Share of Ge replaced by Si as a handle on the volume per atom of NiGe (Pnma)

Here's a search for the share of Ge replaced by Si at which NiGe (Pnma) has a volume per atom of 12.81 Å³ (tolerance 0.08 Å³). All runs are PBE, done in VASP. Keep in mind that runs are only possible at 0, 25, 50, 75 and 100 %, so the answer has to be one of those settings.

At 25 %, the first calculation comes out at 13.36 Å³. That's too high, and from one run there's no telling which way to go, so the second run is at 0 %. It gives 13.74 Å³. A straight line through the last two runs hits the target at about 61 %. The nearest setting available is 50 %, which gives 12.98 Å³. The value moved towards the target without reaching it, so 75 %, further along, is next. It comes out at 12.60 Å³. So the search ends without a match. The results for 50 % and 75 % bracket 12.81 Å³, but both are outside the tolerance. The nearest is 50 % at 12.98 Å³, and a linear interpolation suggests the target would be reached at about 61 %.